**Which of the crystals of space group Ama2 that contain selenium has the wanted formation energy**

This page tracks a search among 14 crystals of space group Ama2 that contain selenium. The goal is a formation energy of -0.7862 eV/atom, give or take 0.0100 eV/atom. Candidates are calculated one by one with r2SCAN in VASP.

For each candidate, the volume per atom is known from earlier calculations. The table lists these values.

| candidate | volume per atom (Å³) |
|---|---|
| CdAg2SnSe4 | 28.32 |
| GaCuSiSe4 | 23.38 |
| BeCu2SnSe4 | 21.72 |
| Ag2GePbSe4 | 25.73 |
| ZrZnCu2Se4 | 21.38 |
| Ag2HgGeTe3Se | 30.83 |
| ZnCu2GeSe4 | 21.79 |
| MgAg2GeSe4 | 26.04 |
| CuAgHgGeSe4 | 25.15 |
| CdCu2SnTeSe3 | 25.99 |
| CdAg2SnTe2Se2 | 31.25 |
| CuAgHgSnSe4 | 26.48 |
| CdCu2SnSe4 | 24.70 |
| CdAg2SnSe2S2 | 26.62 |

Among crystals of space group Ama2 that contain selenium, a larger volume per atom mostly goes with a higher formation energy. This comes from earlier results. It helps us pick the next candidate.

First up is Ag2HgGeTe3Se, with a formation energy of -0.1457 eV/atom. Too high. We move to a smaller volume per atom and try ZrZnCu2Se4 (21.38 Å³). The result is -0.7796 eV/atom. This crystal meets the target of -0.7862 eV/atom within the tolerance. We stop here, after two runs.